Picking out one of the crystals that contain phosphorus by its band gap

Among 11 crystals that contain phosphorus, I looked for one with a band gap of 1.2 eV (within 0.1 eV), calculating the candidates one after another with HSE06 in VASP. The crystal structures were relaxed beforehand with PBEsol. The mean atomic mass, known beforehand for all candidates, is given in the table below.

\begin{tabular}{lrr}
\hline
candidate & structure & mean atomic mass (u) \\
\hline
Al3B2As3P2 & Imm2 & 38.93 \\
GaPO4 & I-4 & 27.45 \\
Al6Sb3As2P & Cm & 59.00 \\
Cu3P2 & P4\_2/nmc & 50.52 \\
Ga5Sb2AsP2 & Pm & 72.90 \\
BP & zinc blende & 20.89 \\
Ga4SbP3 & Amm2 & 61.70 \\
LiCrPBr & P3m1 & 42.45 \\
Ga2InP3 & I-4m2 & 57.86 \\
LuGaAsP & Pmm2 & 87.65 \\
TaNb3P4 & Pmm2 & 72.95 \\
\hline
\end{tabular}

In earlier results for crystals that contain phosphorus, those with a higher mean atomic mass have mostly had a smaller band gap, and this guides the choice here.

For the first candidate, Ga2InP3, the calculated band gap is 2.2 eV. As the result lies above the target, the search continues with Ga5Sb2AsP2, where the mean atomic mass is higher at 72.90 u, and obtains 1.0 eV. That is too low, so the next candidate should have a mean atomic mass that is lower: Ga4SbP3, with 61.70 u. It gives 0.9 eV. The result for Ga4SbP3 moved away from the target, against the rule of thumb, so the mean atomic mass is evidently not all that matters. The search continues regardless. As the result lies below the target, the search continues with Al6Sb3As2P, where the mean atomic mass is lower at 59.00 u, and obtains 1.2 eV. This crystal fits the requirement, so no further candidates need to be checked.